Question: at which biaxial strain in the (10-10) plane does the minimum direct gap of ScTlS2 (P6_3/mmc) reach 2.766 eV, within 0.020 eV? Calculations with HSE06 in the unnamed code answer it. The geometries come from an earlier relaxation with r2SCAN. The calculations can be done at -2, -1, 0, +1 and +2 % and at no other setting.

At 0 %, the first run gives 2.683 eV.
Too low. A single run cannot tell which way to go. The next run is at +2 %: 2.772 eV.
The result is close enough to the target 2.766 eV. No further run is needed.